## Matching a target bulk modulus within crystals that contain silicon

Candidates from 10 crystals that contain silicon are calculated one by one with PBE in CP2K until one has a bulk modulus of 73.58 GPa within 5.00 GPa.

Values of volume per atom for all candidates, taken from earlier calculations, are as follows.

```
candidate     structure  volume per atom (Å³)
SiGeO4            I-4m2                  9.95
SiSnC2            I-42d                 13.22
SiGe               R-3m                 22.05
SiGe2            Pmn2_1                 22.73
Si2GeC            P-4m2                 15.33
FeSi2            P4/mmm                 12.54
Si2GeO6              C2                 13.31
TaNiSi     half-Heusler                 15.13
ZrSi2Ge2C          Imm2                 19.13
Si2SnC             Pmm2                 17.88
```

Earlier results for crystals that contain silicon show that those with a larger volume per atom mostly have a lower bulk modulus, which guides the choice.

For the first candidate, Si2GeC, the bulk modulus is 114.70 GPa. Being too high, the result calls for a larger volume per atom. Si2SnC, with 17.88 Å³, gives 92.48 GPa. A linear estimate from the last two results places the target at a volume per atom of about 20.05 Å³. The closest remaining candidate is ZrSi2Ge2C, at 19.13 Å³, which gives 90.76 GPa. The value exceeds the target, so SiGe, with a larger volume per atom of 22.05 Å³, comes next and gives 73.79 GPa. This result is within tolerance of the target, so this is the crystal sought.